**Debye temperature among crystals that contain lead**

Search among 8 crystals that contain lead for a Debye temperature of 170.3 K, within 6.0 K. Each Debye temperature is calculated separately, with PET-OMat-S+D3(BJ) in UPET. The table lists the mean nearest-neighbour distance of each candidate. The values come from earlier calculations.

```
candidate	mean nearest-neighbour distance (Å)
Cs2GePbI6 (Fm-3m)	3.242
Mg5PbTe2Se4 (Cm)	2.622
Ga2CdPbAs4 (I-42m)	2.533
CdPbAs2 (I-42d)	2.668
CsNaPb2Cl6 (P4/mmm)	3.077
Si3Ge4Pb (Amm2)	2.438
MgPbN2 (R-3m)	2.300
Cs4SnPb3Br12 (Im-3m)	3.185
```

The choice rests on earlier results for crystals that contain lead. In these, the Debye temperature mostly falls as the mean nearest-neighbour distance rises.

1. Start with Si3Ge4Pb. Result: 294.9 K.
2. The result is above the target. So the next pick is CdPbAs2, with a larger mean nearest-neighbour distance of 2.668 Å. It gives 153.4 K.
3. The last two results define a straight line. It meets the target near a mean nearest-neighbour distance of 2.641 Å. Closest left: Mg5PbTe2Se4, at 2.622 Å, giving 167.5 K.

That is close enough to 170.3 K. This crystal is the answer.